The aim was to find the biaxial strain in the (010) plane at which the volume per atom of NbW2Mo (Cmm2) reached 16.383 Å³, within 0.030 Å³. Each run was a PET-MAD-S 1.6 calculation in UPET. Only -3, -2, -1 and 0 % were available as settings for the runs.

A first run was made at -1 %, giving 16.187 Å³.

The last value was too low. The next setting, 0 %, was taken from the side indicated by the fact that stretching a crystal usually gives it more volume, and the run gave 16.389 Å³. This met the target within the tolerance. In all, two runs were made.